The task is to find, among 9 crystals of space group R-3m, one with a Debye temperature of 415.27 K (within 8.00 K). Candidates are calculated one by one using SevenNet-0 in SevenNet. From earlier calculations, we already know the volume per atom of every candidate. The table lists them.

| candidate | volume per atom (Å³) |
|---|---|
| KSbO2 | 17.0 |
| K2ZnS2O6 | 14.2 |
| Co2RhIr | 12.6 |
| Sr2Pt3O8 | 14.7 |
| Ba2IN | 32.4 |
| Ti3Nb2N5 | 10.2 |
| Ta4NbC5 | 11.3 |
| Zr3Nb2N5 | 11.8 |
| ErTaC2 | 13.1 |

Earlier results for crystals of space group R-3m show that those with a larger volume per atom mostly have a lower Debye temperature. We use this to choose the next candidate. Candidate one is K2ZnS2O6, which gives 367.77 K. That is too low, so next is a crystal with a smaller volume per atom. This is Ta4NbC5, at 11.3 Å³, and it gives 469.91 K. The linear estimate is a volume per atom of about 12.9 Å³. ErTaC2, whose volume per atom is 13.1 Å³, comes nearest and gives 410.31 K. This is the crystal we were looking for, so the search stops here.